Pressure and the lattice parameter a of NaCoO2 (R-3m)

Problem: determine the pressure that gives NaCoO2 (R-3m) a lattice parameter a of 2.8204 Å ± 0.0040 Å. Method: SCAN, as run in GPAW. Calculations are available only at the following settings: 0, 5, 10, 15 and 20 GPa.

The first run, at 0 GPa, gives 2.8815 Å. So far the value is too high. It is known that pressure usually shortens the lattice parameters. The search therefore moves to 10 GPa, with the result 2.8393 Å. From a linear estimate based on the last two runs, the target should be reached at roughly 14.5 GPa. The nearest available setting is 15 GPa, so the next run is made there. It gives 2.8216 Å. This meets the target of 2.8204 Å within the tolerance. The search is complete.